The density of Si4Ge3Sn (Pm) should come to 4.200 g/cm³, within 0.010 g/cm³. The question is which biaxial strain in the (001) plane achieves this, and PBEsol calculations in VASP settle it. The calculations could be run only at -2, -1, 0, +1 and +2 %.

The first run, at +2 %, gives 4.017 g/cm³. A known effect guides the next step: stretching a crystal usually lowers its density. The value so far is too low. So the search moves to +1 %. That run gives 4.078 g/cm³. Drawing a straight line through the last two results points to about -1.0 %. The closest setting we can use is -1 %. It gives 4.199 g/cm³. This result is close enough to the target of 4.200 g/cm³. The search is over after three runs.